Take 10 crystals of space group Pm that contain phosphorus. We look for a bulk modulus of 86.2 GPa, with a tolerance of 2.0 GPa. We calculate one crystal after another with PBEsol in the unnamed code.

We start from what earlier calculations give us. That is the formation energy of every candidate, listed below.

| candidate | formation energy (eV/atom) |
|---|---|
| Ga6Sb3As2P | -0.1909 |
| Al4Ga2Sb3As2P | -0.2221 |
| Ga7BP8 | -0.3525 |
| Al2GaIn2B3P8 | -0.1373 |
| Al4Ga2Sb3P3 | -0.2384 |
| Al2Ga4As3P3 | -0.3998 |
| Al6Sb3As2P | -0.2574 |
| Al7GaP8 | -0.5523 |
| In6Sb3As2P | -0.1076 |
| SbP3 | 0.0954 |

We can lean on earlier results for crystals of space group Pm that contain phosphorus. In those, the bulk modulus is mostly lower where the formation energy is higher. So we pick candidates with that in mind.

1. The first candidate is In6Sb3As2P. Its bulk modulus comes out at 49.3 GPa.
2. Too low. We move to Al7GaP8, whose formation energy is lower at -0.5523 eV/atom. That gives 86.7 GPa.

This meets 86.2 GPa within the tolerance. So the search has found its crystal.